We want to find the strain along [0001] under uniaxial stress that brings the transverse strain of Ge3N4 (P6_3/m) to 0.24 %, with a tolerance of 0.04 %, using PET-MAD-S 1.6 calculations in UPET 0.3.1. The setting cannot be varied freely here, because results can be obtained at -2, -1, +1 and +2 % and at no other values.

Our first run is made at −2 %, and it gives 0.44 %. So far the value is too high. Since a crystal that is stretched in one direction usually shrinks across it, the next setting should lie on the side that corrects this, and we therefore try +1 %, which gives −0.22 %.

The straight line through the two latest runs meets the target at about −1.1 %. Taking the nearest available setting, −1 %, we find 0.22 %. The result is within the tolerance of the target, so we stop here, having made three runs.

The table below lists all the runs described above, in the order in which they were made.

```
strain (%)  transverse strain (%)
−2                           0.44
1                           −0.22
−1                           0.22
```